This memo describes a search among 11 crystals of space group I-4m2 that contain phosphorus for one with an elastic constant C12 of 20 GPa, within 2 GPa. Candidates are calculated one by one with PET-OMat-S in UPET 0.3.1.

For each candidate, the formation energy is already known from previous calculations and is listed below.

| candidate | formation energy (eV/atom) |
|---|---|
| Al2Ga2InP5 | -0.4523 |
| CaFeCoP2 | -0.8675 |
| CaMnFeP2 | -0.8330 |
| In3AsP2 | -0.2273 |
| CeFeRuP2 | -0.9845 |
| InB2AsP2 | 0.0333 |
| Al3PN2 | -0.9410 |
| AlGa2Sb2P | -0.1779 |
| AlGa2P2N | -0.3443 |
| AlB2Sb2P | 0.2797 |
| AlGa2In2P5 | -0.3706 |

Previous results for crystals of space group I-4m2 that contain phosphorus suggest that a higher formation energy is mostly accompanied by a lower elastic constant C12. The next candidate is chosen on this basis.

The initial candidate is Al2Ga2InP5, which gives 29 GPa.

The result lies above the target, so AlGa2P2N is taken next because of its higher formation energy of -0.3443 eV/atom. It gives 35 GPa.

The calculation for AlGa2P2N runs against the rule of thumb, moving the result away from the target. Other influences besides the formation energy must be present. The search continues. With the result too high, a candidate with a higher formation energy is selected, namely AlGa2Sb2P at -0.1779 eV/atom. It yields 19 GPa.

This crystal meets the target of 20 GPa within the tolerance and is the one sought.